### A crystal with a chosen ionisation energy from among films that contain sulfur

We search 11 films that contain sulfur for one with an ionisation energy of 5.79 eV (to within 0.07 eV), calculating candidates one by one with HSE06@PBE in GPAW 26.7.0. Structural relaxation was done separately, with PBE.

Earlier calculations provide the following band gaps for the candidates.

| candidate | crystal structure | film | band gap (eV) |
|---|---|---|---|
| Ge5Te4S(010) | Cm | 8.3 Å | 1.25 |
| Ga2CS(11-20) | R3m | 7.0 Å | 1.76 |
| Mg2Zn3SnSe3S3(10-10) | P31m | 18.1 Å | 1.93 |
| ZnCd2Se2S(010) | Cm | 4.2 Å | 2.98 |
| Pb6SeS5(10-10) | P-3m1 | 7.4 Å | 1.55 |
| LiGaS2(11-20) | R3m | 5.4 Å | 3.37 |
| Mg2ZnTe2S(11-20) | P3m1 | 6.5 Å | 2.84 |
| AlGaS3(100) | C2/m | 15.1 Å | 2.58 |
| Al2Rh4S9(0001) | – | 8 Å, Al at the surface | 1.92 |
| Al2CS(11-20) | P3m1 | 3.5 Å | 2.70 |
| ZnHgS2(11-20) | P3m1 | 6.0 Å | 2.70 |

Since earlier results for films that contain sulfur mostly pair a larger band gap with a higher ionisation energy, we choose candidates accordingly.

We start with LiGaS2(11-20), which gives 6.83 eV. To bring the value down, the search moves to a smaller band gap and takes AlGaS3(100) (2.58 eV), which gives 6.92 eV. For AlGaS3(100), the value went the wrong way despite its band gap, which shows that other factors matter too. The search goes on. To bring the value down, the search moves to a smaller band gap and takes Ge5Te4S(010) (1.25 eV), which gives 5.06 eV. By a linear estimate the target lies at a band gap of about 1.77 eV. Ga2CS(11-20) (1.76 eV) is the nearest candidate left and gives 5.73 eV. With this result the crystal meets the target of 5.79 eV, and we stop after four runs.